Matching a required ionisation energy within films that contain magnesium

Among 8 films that contain magnesium, one with an ionisation energy of 3.31 eV (tolerance 0.10 eV) is sought. The ionisation energy is calculated candidate by candidate using PBEsol in VASP. Previously calculated values of the band gap are as follows for each candidate.

| candidate | crystal structure | film | band gap (eV) |
|---|---|---|---|
| MgSiN2(110) | I-42d | 4.9 Å | 2.015 |
| MgSiO3(001) | C2/m | 22.1 Å | 2.796 |
| Mg10Zn3Sn2O15(100) | – | 13 Å, Sn at the surface | 0.884 |
| Mg3P2(11-20) | P-3m1 | 10.3 Å | 0.810 |
| Mg3Br4F2(100) | I4/mmm | 15.4 Å | 3.466 |
| Ca2Mg10Zn3O15(100) | – | 13 Å, Ca at the surface | 0.578 |
| MgSe(110) | zinc blende | 6.3 Å | 2.602 |
| Mg2Si(111) | antifluorite | 14.6 Å | 0.376 |

Candidates are picked using a trend seen in earlier results for films that contain magnesium, where a larger band gap mostly goes with a higher ionisation energy. MgSe(110) is tried first and gives 5.96 eV. The value is above the target. The next candidate has a smaller band gap: Mg2Si(111), at 0.376 eV, which gives 3.33 eV. The target is met by Mg2Si(111), at 3.33 eV, after two runs.